At which biaxial strain in the (001) plane does the band gap of KTaO3 (cubic perovskite) come to 2.057 eV, within 0.008 eV? Calculations with PBE, carried out in GPAW, are used to answer this. Only the settings -2, -1, 0, +1 and +2 % are available for the runs.

The initial calculation at 0 % yields 2.114 eV. This exceeds the target. To learn which way to go, a second run is made at -1 %, which gives 2.137 eV. Drawing a straight line through the last two points puts the target near +2.5 %. The next run is therefore made at +2 %, the nearest available setting, and gives 1.990 eV. A linear estimate from the last two results places the target at about +0.6 %. The closest setting available, +1 %, gives 2.052 eV. This lies within the tolerance of the target value, and no further runs are needed.